This section looks for the biaxial strain in the (001) plane that brings the mean nearest-neighbour distance of CdSn2O5 (Cmcm) to 2.064 Å within 0.002 Å. Each run is a PET-OMat-S calculation in UPET. The available settings are -4.5, -3, -1.5 and 0 %. Nothing in between can be computed.

Our starting point is 0 %, with a result of 2.081 Å.

The result so far is too high. Since stretching a crystal usually moves its atoms apart, the next run uses −1.5 %, which gives 2.064 Å. That falls within the tolerance, so the search is finished.